### Selecting from crystals that contain indium by density

Using tblite 0.8.0 with GFN1-xTB, we screen 9 crystals that contain indium one by one for a density of 5.3 g/cm³ within 0.1 g/cm³. For guidance, the mean atomic mass of each candidate is listed:

<table>
<tr><th>candidate</th><th>mean atomic mass (u)</th></tr>
<tr><td>Al5InP6 (Cm)</td><td>36.30</td></tr>
<tr><td>Ga4InP5 (Imm2)</td><td>54.86</td></tr>
<tr><td>Ga2InAs2P (P3m1)</td><td>72.51</td></tr>
<tr><td>In7AsP6 (R3m)</td><td>76.04</td></tr>
<tr><td>In5SbAs3P (R3m)</td><td>95.16</td></tr>
<tr><td>Ga2InBP4 (P3m1)</td><td>48.62</td></tr>
<tr><td>AlGaIn4As6 (P3m1)</td><td>83.79</td></tr>
<tr><td>GaInP2 (P-4m2)</td><td>61.62</td></tr>
<tr><td>Ga4InAs5 (I-4m2)</td><td>76.83</td></tr>
</table>

Among crystals that contain indium, a higher mean atomic mass has mostly gone with a higher density in earlier results, and this guides the search. In7AsP6 is tried first, with a density of 4.7 g/cm³. Since the value lies below the target, we turn to AlGaIn4As6, whose mean atomic mass is higher at 83.79 u. It gives 5.4 g/cm³. This crystal fulfils the requirement, and the search is complete after two runs.